Calculations with PBE in the unnamed plane-wave code determine at which thickness of a film with (11-20) faces the minimum direct gap of BeCdTeSe (P3m1) reaches 1.644 eV, to within 0.020 eV. Only the settings 6.2, 8.3, 10.4 and 12.5 Å can be computed.

The first run, at 6.2 Å, gives 1.968 eV.

An extreme setting was tried first and returned a value above the target. The search continues on the one side left, with 8.3 Å, which gives 1.827 eV.

That moved toward the target but fell short, so the search continues to 10.4 Å, which gives 1.655 eV.

The result lies close enough to 1.644 eV, within the tolerance, and the search is complete.